At what biaxial strain in the (001) plane does the in-plane stress of Mn2Fe3Ni7 (Fmmm) reach -2.243 GPa, within 0.400 GPa? Calculations with PBEsol in the unnamed plane-wave code answer this. No setting other than -1, -0.5, +0.5 and +1 % is open for a run.

First run: 2.020 GPa at +0.5 %. So far the result is too high. Since more stretching needs more tensile stress, the search moves to -1 %. The value there is -4.224 GPa. By a straight line through the last two results, the target lies at about -0.52 %. -0.5 % is the nearest setting that can be used. It gives -2.087 GPa. The target is met at -0.5 %, where the value is -2.087 GPa.